Tuning the band gap of AlAs (wurtzite) by thickness of a film with (10-10) faces

For AlAs (wurtzite), we seek the thickness of a film with (10-10) faces at which the band gap equals 2.5 eV within 0.1 eV, using PBE calculations in GPAW with local orbitals. For reference, the available settings are 3.5, 7, 10.5 and 14 Å, and no others.

Starting at 14 Å, the calculation gives 1.5 eV.

Since the first run already used the outermost setting and fell short, only one side of the range is left to try. With 7 Å, the value comes out at 1.7 eV.

Since the change was in the right direction but too small, we continue to 3.5 Å, which yields 2.5 eV.

With this, the target of 2.5 eV is reached within the tolerance, and no further runs are needed.